## Finding the biaxial strain in the (100) plane at which TiGa3 (I4/mmm) reaches a target Fermi velocity

The Fermi velocity of TiGa3 (I4/mmm) depends on the biaxial strain in the (100) plane. Using PBE in ABINIT 10.8.3, we search for the setting that brings it to 5.64 ×10⁵ m/s, within 0.01 ×10⁵ m/s. The calculations use structures that had previously been relaxed with PBEsol. Runs are available at -0.8, 0, +0.8 and +1.6 % and at no other settings.

The run at +1.6 % serves as a starting point and gives 5.68 ×10⁵ m/s. An initial value above the target, obtained at the limit of the range, left settings on only one side to try. Next was +0.8 %: 5.62 ×10⁵ m/s. The settings +0.8 % and +1.6 % are neighbours, and the target of 5.64 ×10⁵ m/s lies between their results, but neither result is within the tolerance. The closer of the two is +0.8 %, with 5.62 ×10⁵ m/s. A straight line between the two results reaches the target at about +1.07 %.